In this part we want to find which of 12 point defects in crystals that contain oxygen has a change in volume per atom of -3.277 %, within 0.200 %. The change in volume per atom is calculated for one candidate at a time with r2SCAN in the unnamed code.

From earlier calculations we already know the distance to the site's neighbours for every candidate. These values are shown here:

| candidate | crystal structure | defect | mean distance to neighbours (Å) |
|---|---|---|---|
| Ba2SnO4 | I4/mmm | Si-doped, cell of 35 atoms | 1.8639 |
| ScAlGaInO6 | R3 | Zr-doped, cell of 40 atoms | 2.1303 |
| YTaO4 | P2/c | 6.25% Se | 2.4739 |
| LiTaO3 | R3c | Ag-doped, cell of 70 atoms | 2.0135 |
| NbVO5 | Cm | Hf-doped, cell of 28 atoms | 2.0598 |
| LiInO | P4/mmm | F-doped, cell of 24 atoms | 2.2758 |
| WO3 | P4/nmm | Si-doped, cell of 32 atoms | 1.7654 |
| NiO | rock salt | H-doped, cell of 32 atoms | 2.0493 |
| GaAgO2 | R-3m | 14.3% Hg | 2.2334 |
| CaTiGeO5 | C2/c | In-doped, cell of 32 atoms | 2.1286 |
| BaBiO3 | R-3 | Sn-doped, cell of 30 atoms | 2.0814 |
| ZnSnO3 | R-3 | Se-doped, cell of 40 atoms | 2.4848 |

Earlier results for point defects in crystals that contain oxygen show that those with a larger distance to the site's neighbours mostly have a larger change in volume per atom. We used this to guide which candidate to try. The first candidate is Hf-doped NbVO5, and its change in volume per atom comes out as 1.534 %. This is higher than we want, so we went to Si-doped WO3, whose distance to the site's neighbours of 1.7654 Å is smaller. We get -3.657 %. From a straight line through the last two results, the target lies at a distance to the site's neighbours of about 1.7870 Å. The nearest candidate left is Si-doped Ba2SnO4, with 1.8639 Å, giving -3.248 %. That is close enough, so this is the one.